The share of Cu replaced by Ag at which the volume per atom of CdCu2 (P6_3/mmc) attains 20.4 Å³, within 0.3 Å³, was located by means of PET-OMat-S calculations in UPET. Runs are available at 0, 12.5, 50, 87.5 and 100 % and at no other settings.

The search started at 12.5 %, where the value obtained was 15.4 Å³. With the value too low and only one run available, the direction was uncertain, so a second calculation was carried out at 50 %. It gave 17.4 Å³. The value moved towards the target without reaching it. A further calculation at 87.5 % returned 19.4 Å³. The last step moved in the right direction but not far enough, so the next calculation was made further on, at 100 %. It gave 20.2 Å³. With this value inside the tolerance, the search was concluded.

The following table gathers every run mentioned in this section, arranged in the order in which each was made.

| share replaced (%) | volume per atom (Å³) |
|---|---|
| 12.5 | 15.4 |
| 50 | 17.4 |
| 87.5 | 19.4 |
| 100 | 20.2 |